**Crystals of the WC type: selection by volume per atom**

A search was made among 16 crystals of the WC type for a volume per atom of 17.0 Å³, within 0.3 Å³, with each candidate calculated in turn using WC in SIESTA 5.4.2. The table below gives the known mean atomic mass of each candidate.

| candidate | mean atomic mass (u) |
|---|---|
| MnCo | 57 |
| TaAl | 104 |
| NbN | 53 |
| AgAu | 152 |
| LiPt | 101 |
| FeNi | 57 |
| LiPd | 57 |
| ZrN | 53 |
| CuPt | 129 |
| AlN | 20 |
| VC | 31 |
| NiCu | 61 |
| CoCu | 61 |
| BP | 21 |
| WN | 99 |
| NiMo | 77 |

Earlier work on crystals of the WC type had shown a general tendency for a higher mean atomic mass to accompany a larger volume per atom, and the search followed this tendency. WN was calculated first, and its volume per atom was found to be 10.2 Å³. As the value fell short of the target, the next candidate was CuPt, whose mean atomic mass was higher at 129 u. The result was 13.5 Å³. To raise the result, a candidate with a higher mean atomic mass was selected, namely AgAu (152 u). It gave 17.2 Å³. This crystal matched the target of 17.0 Å³, and the search ended after three runs.